Which pressure brings the elastic constant C13 of GeO2 (rutile) to 195.49 GPa, within 2.00 GPa? Calculations with PBEsol in VASP can answer this. It should be said that the calculations are restricted to 0, 4, 8 and 12 GPa.

At 0 GPa, the calculation gives 166.92 GPa. With the first run at the end of the available range giving a value that is too low, all remaining settings lie on one side of it. Of these, 4 GPa is tried next and gives 181.57 GPa. Drawing a straight line through the two most recent points puts the target near 7.8 GPa, so the next run is at 8 GPa, the closest setting available, and it yields 195.77 GPa. This meets the target within the tolerance. The search is complete after three runs.